To find which of 12 crystals that contain yttrium had an effective hole mass of 0.38 mₑ (tolerance 0.05 mₑ), I calculated the effective hole mass candidate by candidate using SIESTA 5.4.2 with LDA. All structures had been relaxed with r2SCAN first, and the calculations here were done on those.

The minimum direct gap of each candidate was already known from earlier calculations:

```
candidate,minimum direct gap (eV)
Y2Hf2O7 (C2/m),4.44
Y2Ti2O7 (C2/m),3.91
YSc2InN4 (C2/m),1.19
Y2Al3BN6 (Cm),2.30
Ba2YInSe5 (Cmc2_1),1.07
YScIn2N4 (R-3m),1.86
YNbO4 (P2/c),3.64
Y2In3BN6 (Cm),0.86
YGa2N3 (C2/c),1.64
Y6ScInN8 (P2/m),0.38
Y2GaIn3N6 (Cm),1.18
YIn4N5 (I4/m),0.73
```

Among crystals that contain yttrium, earlier results showed minimum direct gap and effective hole mass mostly rising together: a larger minimum direct gap usually meant a larger effective hole mass. This guided the choice.

I started with YSc2InN4, which gave 0.53 mₑ. The result was above the target, so the next candidate needed a smaller minimum direct gap. I chose Y2In3BN6 (0.86 eV), which gave 1.16 mₑ. The step to Y2In3BN6 led away from the target, against expectation, so the minimum direct gap did not tell the whole story. The search continued. Since the value was too high, I went for Y6ScInN8, with a smaller minimum direct gap of 0.38 eV. It came out at 0.43 mₑ. The result was within the tolerance, so the search among the crystals ended here after three runs.